Screening crystals that contain aluminium by band gap

The question was which of 10 crystals that contain aluminium has a band gap of 0.82 eV, within 0.20 eV. The band gap had to be calculated with r2SCAN+D3(BJ) in VASP 6.6.1 for one candidate at a time.

Earlier calculations provide the formation energy for all of the candidates, which I list here.

```
candidate       structure  formation energy (eV/atom)
Al2O3                C2/m                     −3.3862
AlPS4                I222                     −0.7560
Al5Ga3Te3Se3S2         Pm                     −0.6648
AlGePS               P3m1                     −0.5581
AlGa2In5Te3Se5         Pm                     −0.5511
AlPO4               I-42m                     −2.5750
Al3Tl3TeSe5            Cm                     −0.5453
Al8Sb4AsP3          I-4m2                     −0.3858
AlInP2              P-4m2                     −0.5301
AlBiSb2Te6            R3m                     −0.2243
```

In earlier results for crystals that contain aluminium, the formation energies and band gaps mostly move in opposite directions, a higher formation energy going with a smaller band gap. I used this when choosing among the candidates. The search began with Al3Tl3TeSe5, which gave 1.15 eV. To bring the value down, the next crystal needed a higher formation energy. I took Al8Sb4AsP3, with −0.3858 eV/atom, and the result was 0.96 eV. This is the crystal sought. The search took two runs in total.